### Finding the biaxial strain in the (0001) plane that gives AgAu2Sn (P-6m2) a target volume per atom

We look for the biaxial strain in the (0001) plane at which AgAu2Sn (P-6m2) has a volume per atom of 20.51 Å³, within 0.02 Å³, using LDA calculations in VASP. Calculations are available only at the following settings: -2, -1, 0, +1 and +2 %.

At −2 %, the result is 20.35 Å³.
So far the result is too low. It is known that stretching a crystal usually gives it more volume. The search therefore continues with 0 % and obtains 20.57 Å³.
From the last two runs, a linear estimate gives about −0.5 %. The closest available setting, −1 %, yields 20.50 Å³.
The result is close enough to the target of 20.51 Å³, and the search stops here.